### Finding the pressure that gives GaP (wurtzite) a chosen lattice parameter a

At which pressure does the lattice parameter a of GaP (wurtzite) reach 3.803 Å, within 0.001 Å? Calculations with PBEsol in the unnamed code answer this. Calculations are available only at the following settings: 0, 0.5, 1, 1.5 and 2 GPa.

A first run at 1 GPa yields 3.818 Å. The value so far is too high. Since pressure usually shortens the lattice parameters, the next setting should lie on the side this indicates, so we try 2 GPa. It gives 3.804 Å. With this, the target of 3.803 Å is met within the tolerance, and the search is complete.